**Finding a wanted longitudinal speed of sound among crystals that contain indium**

Here the question is which of 9 crystals that contain indium has a longitudinal speed of sound of 4.1 km/s, within 0.1 km/s. To answer it, I calculate the longitudinal speed of sound with PBE in the unnamed plane-wave code, one crystal at a time. The mean atomic mass of each candidate is already known and is listed below.

| candidate | structure | mean atomic mass (u) |
|---|---|---|
| Cr3InN4 | Pm-3m | 40.9 |
| In4Si3GeO14 | R-3m | 38.2 |
| AlIn2P3 | P3m1 | 58.3 |
| GaInP2 | Cm | 61.6 |
| GaInO3 | R3m | 46.5 |
| Ga3In2As5 | C2 | 81.3 |
| In3As2P | I-4m2 | 87.5 |
| In3AsP2 | P3m1 | 80.2 |
| MgIn3 | P4/mmm | 92.2 |

Earlier results on crystals that contain indium link a higher mean atomic mass to a lower longitudinal speed of sound in most cases, and I rely on that when picking candidates.

1. The first candidate is Ga3In2As5. Its longitudinal speed of sound comes out as 4.3 km/s.
2. Too high, so the next candidate should have a higher mean atomic mass. I pick In3As2P, with 87.5 u, which gives 4.1 km/s.

This candidate is the one I wanted, found after two runs.